From a set of 12 crystals of space group Cm, a crystal with a formation energy of −1.585 eV/atom, allowing a deviation of 0.060 eV/atom, is to be found. Each candidate is calculated individually in VASP at the PBEsol level. Known values of the mean atomic mass for the candidates are collected in the table below.

```
candidate	mean atomic mass (u)
CuGe4Te3Se2	89.5
Ni3AgSn2Sb	91.9
Al3Ga2In3P3N5	45.5
Ga7As2P3N2	54.2
Ta3Nb3CN5	75.3
Sc2AlGaSe6	66.0
BaSrZrHfO6	59.1
In4As3P	89.4
CdSnPbTeSe2	120.6
KYCd2Cl8	53.0
Ge2Sb2Te3SeS	98.1
Zn3Cd5Te2Se2S4	81.2
```

The choice of candidates is guided by earlier results for crystals of space group Cm, in which a higher mean atomic mass mostly goes with a higher formation energy.

The calculation of Ge2Sb2Te3SeS is carried out first and gives −0.094 eV/atom. A lower mean atomic mass is sought in the next candidate because the last result lies above the target. This leads to Sc2AlGaSe6, with 66.0 u, which gives −1.099 eV/atom. Drawing a straight line through the last two points, the target should sit near a mean atomic mass of 50.5 u. KYCd2Cl8 is nearest among those left, with 53.0 u, and comes out at −1.575 eV/atom. This is within the tolerance around the target of −1.585 eV/atom, so this crystal is the one sought. The search is ended after three runs.